Target for GeO2 (rutile): an entropy at 298 K of 11.22 J/(K·mol of atoms), within 0.30 J/(K·mol of atoms). I change the share of Ge replaced by Si and calculate each setting with PBEsol in Quantum ESPRESSO. Runs are possible at 0, 25, 50, 75 and 100 % and at no other setting.

I started at 25 % and got 12.69 J/(K·mol of atoms). Above target. One run is not enough to choose a direction, so next is 75 %, giving 9.77 J/(K·mol of atoms).

By a straight line through the last two results, the target lies at about 50 %. I ran the nearest setting, 50 %, and got 11.22 J/(K·mol of atoms). That matches 11.22 J/(K·mol of atoms) within tolerance. Done.